**Screening crystals of three elements for a prescribed Fermi velocity**

Which of 13 crystals of three elements has a Fermi velocity of 2.08 ×10⁵ m/s, within 0.20 ×10⁵ m/s? Candidates are calculated one at a time with WC in GPAW 26.7.0. All crystal structures had previously been relaxed using PBE. The table gives the known mean atomic mass for every candidate.

```
candidate	structure	mean atomic mass (u)
KTiS2	R-3m	37.77
VMoN2	P-6m2	43.73
Ta2GeSn	P3m1	138.31
FeCo2Pd	P4mm	70.03
CoNiSi	half-Heusler	48.57
LiTiS2	R-3m	29.73
ZrTaC2	Pmm2	74.05
WSiC2	R3m	58.99
AlInBi2	R-3m	139.94
Pd2BiSb	P-6m2	135.90
ZnCdTe2	R-3m	108.25
Fe2CoNi	P4/mmm	57.33
GaInPt	half-Heusler	126.54
```

Earlier results for crystals of three elements show that those with a higher mean atomic mass mostly have a higher Fermi velocity. This guides the choice among the candidates.

1. The search starts with ZnCdTe2, which gives 5.35 ×10⁵ m/s.
2. The result is above the target. A lower mean atomic mass is chosen next: WSiC2, with 58.99 u, which gives 3.38 ×10⁵ m/s.
3. Since the value is too high, KTiS2 is taken next for its lower mean atomic mass of 37.77 u. The result is 2.05 ×10⁵ m/s.

This crystal meets the target within the tolerance. The search is complete.